Finding the biaxial strain in the (10-10) plane that gives Hf3SnO8 (P3m1) the wanted density

The aim here is to find the biaxial strain in the (10-10) plane at which Hf3SnO8 (P3m1) has a density of 3.63 g/cm³, within 0.02 g/cm³. The calculations use MACE-MPA-0+D3(BJ) in MACE. Keep in mind that results exist only at -3, -2, -1 and 0 %.

The search begins at 0 %, with a result of 3.59 g/cm³.

The value so far is too low. Since stretching a crystal usually lowers its density, the next setting to try is -2 %, which gives 3.76 g/cm³.

With the target between the values at -2 % and 0 %, the next run goes to -1 % and comes out at 3.70 g/cm³.

The search ends without a match. The target of 3.63 g/cm³ falls between the results for -1 % and 0 %, two neighbouring settings, and neither comes close enough. The nearest is 0 % at 3.59 g/cm³, and a linear estimate puts the target at about -0.4 %.